Among 14 crystals that contain titanium, we want one whose formation energy comes to -1.06 eV/atom, within 0.10 eV/atom. The calculations use r2SCAN+D3(BJ) in the unnamed code, one candidate at a time. For every candidate, the mean atomic mass is known in advance:

```
candidate	mean atomic mass (u)
CdTiO3 (R3c)	42
HfTiSe2S2 (P2/m)	75
HfTiGe (R3m)	100
TiSn3SeS7 (Cm)	59
LaTi2AgO6 (P4/mmm)	44
NaTi2HO5 (Cm)	22
TiNb (Cmmm)	70
TiPBr (P3m1)	53
TiReW2S8 (Pmm2)	72
Hf2TiMoN2 (Amm2)	88
Zr3TiSe8 (Pmm2)	79
TiPtSe3S (P3m1)	85
Zr2TiSnN4Cl4 (Fmm2)	46
Hf3TiO8 (Immm)	59
```

We can use a trend seen in earlier results for crystals that contain titanium. Those with a higher mean atomic mass mostly have a higher formation energy, which tells us where to look. First we calculate CdTiO3 and get a formation energy of -2.55 eV/atom. We are below the target, which points to a higher mean atomic mass. The next candidate is TiReW2S8, with a mean atomic mass of 72 u, and it gives -0.95 eV/atom. With a straight line through the last two results, the target should be at a mean atomic mass of about 70 u. Nearest to that among the rest is TiNb, at 70 u, which gives 0.04 eV/atom. This time the rule of thumb did not work: the result for TiNb moved away from the target. Other things besides the mean atomic mass matter, and the search goes on. Since the result is too high, the next candidate should have a lower mean atomic mass. We take Zr2TiSnN4Cl4 (46 u) and get -1.57 eV/atom. A linear estimate based on the last two results points to a mean atomic mass of about 54 u. We pick TiPBr, whose mean atomic mass of 53 u is nearest among the remaining crystals, and get -1.03 eV/atom. This is the one we were after, with the target of -1.06 eV/atom met, and the search ends after five runs.